The question was at which pressure the maximum zone-centre phonon frequency without LO shift of Al2PN (P3m1) comes to 791.7 cm⁻¹, within 4.0 cm⁻¹. I answered it by calculations with PBE in GPAW 26.7.0. As it stands, we can compute results at 0, 5, 10, 15 and 20 GPa and at no other settings.

A first run at 0 GPa gave a value of 712.0 cm⁻¹. 5 GPa was tried next, because the first run, made at the end of the range of settings, gave a value that was too low and left candidates on one side only. It gave 736.5 cm⁻¹. The last two runs, joined by a straight line, suggest about 16.3 GPa. At 15 GPa, the nearest setting available, the result was 779.2 cm⁻¹. Drawing a straight line through the last two results, one arrives at about 17.9 GPa. The closest setting available is 20 GPa, and it gave 799.4 cm⁻¹. Neither 15 GPa nor 20 GPa gives a result within the tolerance, although these two settings are neighbours and their results lie on either side of 791.7 cm⁻¹. Of the two, 20 GPa comes closest with 799.4 cm⁻¹. Interpolating linearly between them would put 791.7 cm⁻¹ at about 18.1 GPa.